Which of 9 crystals of space group Pm reaches a Young's modulus of 256.7 GPa, within 6.0 GPa? Candidates are calculated one after another with PET-OMat-S in UPET 0.3.1. The candidates and their mean nearest-neighbour distances, from earlier calculations:

\begin{tabular}{lr}
\hline
candidate & mean nearest-neighbour distance (Å) \\
\hline
Pt3RuSi3Ge & 2.4426 \\
ZrHfN & 2.2452 \\
NiCu2Ag2PdSn2 & 2.7047 \\
ZrPt4MoSi6 & 2.4724 \\
In8Sb5As3 & 2.7533 \\
Ti4Nb4Si5Ge3 & 2.6084 \\
PdPt2IrSi4 & 2.4241 \\
Al3In3SbAs2P3 & 2.5019 \\
Zn3Pd3GeSn & 2.7067 \\
\hline
\end{tabular}

In earlier results for crystals of space group Pm, the mean nearest-neighbour distance and the Young's modulus mostly move in opposite directions. A candidate with a larger mean nearest-neighbour distance is therefore expected to have a lower Young's modulus.

The first candidate is PdPt2IrSi4, with a Young's modulus of 211.7 GPa. The value is too low. ZrHfN, whose mean nearest-neighbour distance is smaller at 2.2452 Å, gives 259.6 GPa. That meets the target within the tolerance. This crystal is the one sought, and the search ends here.